The task is to find, among 13 crystals of three elements, the one with an effective electron mass of 0.82 mₑ within 0.03 mₑ. Calculations with LDA in SIESTA treat the candidates one by one. The crystal structures come from an earlier relaxation with a different method, PBEsol. Each candidate already has a calculated minimum direct gap from earlier work, listed here:

| candidate | structure | minimum direct gap (eV) |
|---|---|---|
| Al2AsP | R3m | 2.169 |
| GaIn3P4 | R3m | 0.486 |
| Al2CdTe4 | I-4 | 1.723 |
| Sc4InN5 | C2/m | 1.272 |
| YTaO4 | P2_1 | 3.171 |
| Mg5CdO6 | Cm | 2.279 |
| K5AgSe3 | P-62m | 1.019 |
| AlGa2N3 | R3 | 2.740 |
| ZrGeO4 | I4_1/a | 3.885 |
| Rb3Ca2Cl7 | I4/mmm | 4.895 |
| Hf3Ge3N8 | P-6 | 1.521 |
| Al3Ga4As7 | R3m | 0.771 |
| AlGa5N6 | P3m1 | 2.292 |

The search relies on a trend from earlier results for crystals of three elements: where the minimum direct gap is larger, the effective electron mass is mostly larger as well.

The search starts with Al2AsP, whose effective electron mass comes out at 0.31 mₑ. Too low. A candidate with a larger minimum direct gap follows, namely ZrGeO4 at 3.885 eV, and yields 0.83 mₑ. This crystal meets the target of 0.82 mₑ, so no further candidate follows.